The task is to set the biaxial strain in the (0001) plane so that the density of states near the Fermi level of NbFeS4 (P-6m2) is 0.722 states/eV per atom, give or take 0.005 states/eV per atom. We use rev-vdW-DF2 calculations in VASP. Only the following settings are possible for the runs: 0, +1.5, +3 and +4.5 %.

The first run is at +3 %. It gives 0.751 states/eV per atom. This is too high. One run does not show which way to go. So we make a second run at +4.5 %. It gives 0.805 states/eV per atom. We draw a straight line through the last two results. It meets the target at about +2.2 %. So we run at +1.5 %, the closest available setting, and get 0.721 states/eV per atom. This is within the tolerance, and the search is finished.